# Searching among crystals of space group I4/mmm for a wanted density

The question here was which of the 11 crystals of space group I4/mmm reaches a density of 6.3 g/cm³ to within 0.4 g/cm³. I used PBE in the unnamed code and calculated the candidates one after the other. The candidates and their known mean atomic mass are given in the following table.

```
candidate  mean atomic mass (u)
K2Be                       29.1
O                          16.0
ZnBe3Te4                   75.4
Mg5Se                      33.4
Pd2Ir                     135.0
Hf4Si                     148.4
Yb2Ti                     131.3
AlH7                        4.3
ZrAl2N3                    31.2
AlSe3                      66.0
CdGe3                      82.6
```

My choice was guided by a trend in earlier results for crystals of space group I4/mmm: those with a higher mean atomic mass mostly also have a higher density.

1. The first candidate I calculated was Hf4Si, and its density came out as 12.1 g/cm³.
2. Because the result was too high, I looked for a lower mean atomic mass and chose CdGe3 at 82.6 u. I got 6.7 g/cm³.

This crystal matches the target of 6.3 g/cm³ within the tolerance, which ended my search.